The question here is which of 14 crystals of space group I4mm has a density of states near the Fermi level of 0.966 states/eV per atom, within 0.030 states/eV per atom. I calculated the density of states near the Fermi level for one candidate at a time with PBEsol in Quantum ESPRESSO 7.5. I took the structures from an earlier relaxation with PBE. The candidates and their known mean atomic masses are as follows.

| candidate | mean atomic mass (u) |
|---|---|
| CoPtRuSi6 | 58.2 |
| KLaMoO4 | 48.3 |
| TiTaNbC3 | 59.6 |
| LaRhSi3 | 65.2 |
| WMoO5 | 51.4 |
| CoNiPtSi6 | 53.5 |
| HfWSe5 | 108.2 |
| Fe2Co2Au3 | 117.2 |
| KLaWO4 | 60.8 |
| CoNiRuSi6 | 43.0 |
| Ti2Cu3RuW2 | 94.4 |
| BaNi2SiGe | 71.1 |
| CoPdPt | 120.1 |
| CoNiCu | 60.4 |

Earlier results for crystals of space group I4mm show that those with a higher mean atomic mass mostly have a higher density of states near the Fermi level, and I used this to guide the choice.

I began with Ti2Cu3RuW2, which gave 0.787 states/eV per atom.

To bring the value up, I chose HfWSe5, whose mean atomic mass is higher at 108.2 u. Its result was 0.589 states/eV per atom.

Contrary to the rule, HfWSe5 took the value further from the target, which shows that the mean atomic mass alone does not decide. As the result was below the target, the next candidate needed a higher mean atomic mass. CoPdPt, with 120.1 u, gave 0.959 states/eV per atom.

Its value matches the target of 0.966 states/eV per atom within the tolerance, so this is the crystal I was looking for.